The task is to find the biaxial strain in the (001) plane at which Zr2HfTiO8 (Pm) has a volume per atom of 11.43 Å³, to within 0.03 Å³. The calculations use PBEsol in VASP. The available settings are -2.4, -1.2, 0, +1.2 and +2.4 %, and no others can be used for a run.

We begin with 0 %, which gives 11.12 Å³.

The value so far is too low. Since stretching a crystal usually gives it more volume, the next run uses +2.4 %, which gives 11.43 Å³. This meets the target: at +2.4 % the result is 11.43 Å³, within range of 11.43 Å³, after two runs.